The strain along [111] under uniaxial stress is sought at which the volume per atom of Ni3Ge (Cu3Au type) comes to 11.027 Å³, to within 0.006 Å³. Runs use HSE06 with the unnamed code. The entries for this crystal cover -0.8, 0, +0.8 and +1.6 % and no other settings.

The first run, at 0 %, gives 10.987 Å³. The value so far is too low. Since stretching a crystal usually gives it more volume, the next run uses +1.6 %, which gives 11.072 Å³. A straight line through the last two runs reaches the target at about +0.75 %. The nearest available setting, +0.8 %, gives 11.029 Å³. With this run the target of 11.027 Å³ is reached within the tolerance, after three runs in all.